### Mean nearest-neighbour distance of TeO3 (Pnma) as a function of thickness of a film with (100) faces

I ran PBE in GPAW to find the thickness of a film with (100) faces at which TeO3 (Pnma) reaches a mean nearest-neighbour distance of 1.905 Å. The tolerance was 0.002 Å. The runs are limited to 5.3, 7.9, 10.6 and 13.2 Å.

At 5.3 Å, the first result is 1.867 Å. My first run sat at the very end of the available settings. Its value came out too low. So the search can only move in one direction. I ran 10.6 Å next. The result is 1.899 Å. The change went the right way but fell short. Going on to 13.2 Å gives 1.906 Å. This is close enough to 1.905 Å. The search ends after three runs.